**Searching crystals that contain molybdenum for a wanted value of phonon-limited resistivity at 300 K**

The exercise asked which of 13 crystals that contain molybdenum had a phonon-limited resistivity at 300 K of 23.89 μΩ cm, within 2.00 μΩ cm. The phonon-limited resistivity at 300 K was calculated with r2SCAN in the unnamed plane-wave code, one candidate at a time. Before the search, we gathered the Drude plasma energy of each candidate from earlier calculations:

| candidate | structure | Drude plasma energy (eV) |
|---|---|---|
| Mo2Si3Ge | Amm2 | 2.225 |
| TaMo3 | Fm-3m | 7.434 |
| HfMoSi | Fmmm | 3.730 |
| TiMoSi4 | P4/mmm | 4.475 |
| ZrMoSi | Fmmm | 3.590 |
| Ta2VMo3 | P4/mmm | 7.635 |
| Ti2RuMoN2 | Imm2 | 3.290 |
| WMoGe | R3m | 3.905 |
| NbMo3 | Immm | 7.601 |
| RhIrWMo | Pmmm | 7.118 |
| TiMoSi | Fmmm | 3.578 |
| WMo | CsCl type | 7.352 |
| W2Mo | P-3m1 | 7.824 |

Earlier data on crystals that contain molybdenum showed a higher Drude plasma energy mostly paired with a lower phonon-limited resistivity at 300 K. The next candidate was chosen with this in mind.

Starting with HfMoSi, we found a phonon-limited resistivity at 300 K of 51.48 μΩ cm. Being too high, the result led to the choice of RhIrWMo, a crystal with a higher Drude plasma energy of 7.118 eV, which yielded 7.55 μΩ cm. Since the value was below the target, the search moved to a lower Drude plasma energy with TiMoSi4, at 4.475 eV, which gave 23.16 μΩ cm. The result was within the tolerance of the target, which identified this crystal as the one sought.